Picking a crystal from the crystals that contain sulfur by its static permittivity

I want to find which of 12 crystals that contain sulfur has a static permittivity of 7.4, within 0.2. I calculate the static permittivity for one candidate at a time with r2SCAN+D3(BJ) in the unnamed code.

Listing the band gap of each candidate, taken from calculations done before:

```
candidate   structure  band gap (eV)
Au2C2SN2O          Pm          1.903
Zn2AlAgS4       I-42m          2.488
HfSiS4       I4_1/amd          2.063
MoS2         P6_3/mmc          0.999
MgS            P6_3mc          4.224
ZnCu2SiS4      Pmn2_1          1.872
Zn2AlCuS4       I-42m          2.292
Mg2AlAgS4       I-42m          3.013
Ca2AlAgS4       I-42m          2.472
MgCu2SiS4       I-42m          2.215
CaMgAlAgS4        I-4          2.736
GaPSe2S2           C2          2.035
```

Earlier results for crystals that contain sulfur show that those with a larger band gap mostly have a lower static permittivity. I use this to choose the next candidate.

1. The first candidate is MoS2, and its static permittivity comes out as 11.9.
2. The result is above the target, so I picked Zn2AlAgS4, with a larger band gap of 2.488 eV. Result: 8.1.
3. The linear estimate from the last two results is a band gap of about 2.762 eV. The closest remaining candidate is CaMgAlAgS4, at 2.736 eV, which gives 7.0.

Stopping the search. By the guiding rule and what I have computed, the band gap of the crystal I am after should sit between 2.488 eV and 2.736 eV. None of the remaining candidates lies there. Closest so far: CaMgAlAgS4, at 7.0.